For 8 crystals of space group P3m1 that contain selenium, the aim was to find one with a band gap of 2.735 eV, within 0.100 eV. The band gap was obtained one candidate at a time, with HSEsol in VASP 6.6.1. The crystal structures had been relaxed with PBE before these calculations were made. For each candidate, the mean atomic mass, which was known beforehand, is given in the following table.

| candidate | mean atomic mass (u) |
|---|---|
| Zn2SeS | 60.4 |
| GeSn2Te2Se | 107.4 |
| Hg2SeS | 128.1 |
| SnPb2SeS2 | 112.7 |
| Hg4Te3Se | 158.0 |
| Zn4Te3Se | 90.4 |
| K3CrAgSeO8 | 34.6 |
| Cd4Te3Se | 113.9 |

For crystals of space group P3m1 that contain selenium, a higher mean atomic mass has been found in earlier results to go mostly with a smaller band gap. The choice was guided by this. For GeSn2Te2Se, the first candidate, the band gap came out as 0.583 eV. To bring the result up, K3CrAgSeO8 was taken next, as its mean atomic mass of 34.6 u is lower. It gave 3.781 eV. A straight line through the last two results puts the target at a mean atomic mass of about 58.4 u. Of the candidates left, Zn2SeS comes nearest (60.4 u), and it gave 2.339 eV. The search has been stopped without a match. From the results so far and the rule that guided the search, the wanted crystal should have a mean atomic mass between 34.6 u and 60.4 u, but none of the untried candidates falls in that range. The closest result was that of Zn2SeS, with 2.339 eV.